# Search among crystals that contain selenium for a wanted mean nearest-neighbour distance

We searched 15 crystals that contain selenium for one with a mean nearest-neighbour distance of 2.55 Å, within 0.02 Å, calculating the mean nearest-neighbour distance of each candidate in turn with r2SCAN+D3(BJ) in VASP. The mean atomic mass of each candidate was already known and is listed below.

```
candidate          mean atomic mass (u)
TiSn3Se8 (C2/m)                   86.31
MoSeS (P-3m1)                     68.99
VW3Se8 (Imm2)                    102.85
MoSeS (P6_3mc)                    68.99
Zr4Te5Se3 (Pm)                   103.32
NbW3Se8 (Pm)                     106.35
TaNbW2Se8 (P-6m2)                106.11
GeSe2 (Ibam)                      76.86
PtTeSe (P6_3mc)                  133.88
Nb2W2SeS7 (Pm)                    71.41
Sr4SeS3 (Pm-3m)                   65.70
Se3Cl2 (P2_1/c)                   61.56
ZrSe2 (P4_2/nmc)                  83.06
ZrTaW2Se5S3 (Pm)                  94.24
LiNbSe2O7 (Cmcm)                  33.62
```

The choice of the next candidate followed earlier results for crystals that contain selenium, in which a higher mean atomic mass was mostly accompanied by a larger mean nearest-neighbour distance. The calculation for the first candidate, GeSe2, gave 2.37 Å. Since the value was too low, the next candidate had a higher mean atomic mass. This was ZrTaW2Se5S3, with a mean atomic mass of 94.24 u, and it gave 2.49 Å. A straight line through the last two results put the target at a mean atomic mass of about 102.93 u. Of the candidates left, VW3Se8 came nearest, at 102.85 u, and it gave 2.51 Å. The value fell short of the target, so the search turned to a crystal with a higher mean atomic mass, NbW3Se8 at 106.35 u. The result was 2.55 Å. With this result close enough to 2.55 Å, the search among the crystals was complete.